### Determination of the share of Zr replaced by Hf at which ZrZnO3 (R3c) attains a target band gap

For ZrZnO3 (R3c), the share of Zr replaced by Hf giving a band gap of 3.56 eV, with a tolerance of 0.01 eV, was searched for. The calculations were carried out at the PBEsol level using VASP. Only the settings 0, 25, 50, 75 and 100 % can be used for the runs.

A first calculation was made at 25 %, yielding 3.63 eV.
With the value above the target and only one run available, a second point was required. At 0 %, 3.67 eV was obtained.
Drawing a straight line through the last two points yields about 69 % for the target. The next run was therefore performed at 75 %, giving 3.57 eV.
This lies within the tolerance, and the search is ended.